# Locating the biaxial strain in the (11-20) plane at which NaLiNb2O6 (R3) attains a given density

At which biaxial strain in the (11-20) plane does the density of NaLiNb2O6 (R3) come to 4.272 g/cm³, within 0.006 g/cm³? This was determined from MACE-MPA-0 calculations performed in MACE. Runs are available at -0.75, 0, +0.75 and +1.5 % and at no other settings.

The search started at 0 %, where the value obtained was 4.317 g/cm³. The current result was too high, and given that stretching a crystal usually lowers its density, the appropriate next setting was +0.75 %. This run returned 4.273 g/cm³. The result is within the tolerance, and no further runs were needed. In total the search took two runs.